# Screening films that contain oxygen for a given ionisation energy

Among 15 films that contain oxygen, the search looks for an ionisation energy of 5.88 eV, allowing 0.10 eV. Each candidate is calculated separately with PBEsol in GPAW 26.7.0. Earlier calculations give the mean nearest-neighbour distance of each candidate:

```
candidate       crystal structure                    film  mean nearest-neighbour distance (Å)
NbSi2BiO8(100)              I-4m2                  10.2 Å                                1.733
Al4SiO8(001)                 C2/m                   7.4 Å                                1.785
Ge2N2O(110)                Cmc2_1                   9.8 Å                                1.792
HfO2(001)                    Pbca                  10.1 Å                                2.046
SiGeO4(110)                C222_1                   5.0 Å                                1.672
AlInO3(100)                  C2/m                  12.6 Å                                1.854
CsCuO(100)                   Cmcm                   8.9 Å                                2.219
Mg3Zn2O5(001)                Immm                   7.5 Å                                2.048
MgSn2O5(001)                 Cmcm                  10.2 Å                                1.985
La2MgTiO6(010)             P2_1/c                   8.4 Å                                2.020
Y2Si2O7(110)                 C2/m                  10.7 Å                                1.744
NaYSO(11-20)                 P3m1                   6.4 Å                                2.183
Mg2CdO3(001)                    –  7 Å, Mg at the surface                                2.142
SiO2(100)                P4_12_12                  10.0 Å                                1.595
Ba2LaNbO6(010)               C2/m                  12.1 Å                                2.152
```

Among films that contain oxygen, a larger mean nearest-neighbour distance has mostly gone with a lower ionisation energy in earlier results. The search uses this as a guide.

Run 1: Mg2CdO3(001), with an ionisation energy of 4.80 eV. The value is too low. The candidate MgSn2O5(001) has a smaller mean nearest-neighbour distance, 1.985 Å, and its result is 6.62 eV. The last two results define a straight line that reaches the target at a mean nearest-neighbour distance of about 2.049 Å. The next candidate, Mg3Zn2O5(001) (2.048 Å), gives 4.11 eV. Linear estimate from the last two results: a mean nearest-neighbour distance of about 2.004 Å. The closest remaining candidate is La2MgTiO6(010), at 2.020 Å. Result: 5.89 eV. The crystal meets the criterion, so no further candidate is needed. Total: four runs.